This section searches for the pressure that gives Mg3ZnO4 (Pm-3m) a lattice parameter a of 4.2491 Å, within 0.0090 Å, using SevenNet-0 in SevenNet. The available settings are 0, 5, 10, 15 and 20 GPa. Calculations at any other setting cannot be requested.

The search begins with a run at 0 GPa, which gives 4.2782 Å.

The next run uses 10 GPa. It was chosen because the value so far is too high and because pressure usually shortens the lattice parameters. The result is 4.1944 Å.

A straight line through the last two runs reaches the target at about 3.5 GPa. The nearest setting available is 5 GPa, which gives 4.2331 Å.

At this point the search has run out of settings to try. The results for 0 GPa and 5 GPa, which sit next to each other, lie on either side of 4.2491 Å, but both fall outside the tolerance. We report 5 GPa as the closest, with 4.2331 Å, and note that linear interpolation would place the target near 3.2 GPa.